Determination of the biaxial strain in the (0001) plane yielding a specified volume per atom for Co3Cu4 (R-3m)

The question is at which biaxial strain in the (0001) plane the volume per atom of Co3Cu4 (R-3m) comes to 11.38 Å³, within 0.02 Å³. It was answered by calculations with PBEsol using VASP 6.6.1. Only the values 0, +1, +2 and +3 % can be sampled in the calculations.

Initially, a value of 10.93 Å³ was obtained at 0 %. The result up to this point was too low. This, together with the fact that stretching a crystal usually gives it more volume, led to +2 % being calculated next, and 11.23 Å³ was obtained. A straight line through the last two runs reaches the target at about +3.0 %. The nearest available setting, +3 %, gave 11.38 Å³. As this falls within the tolerance, no further settings were examined.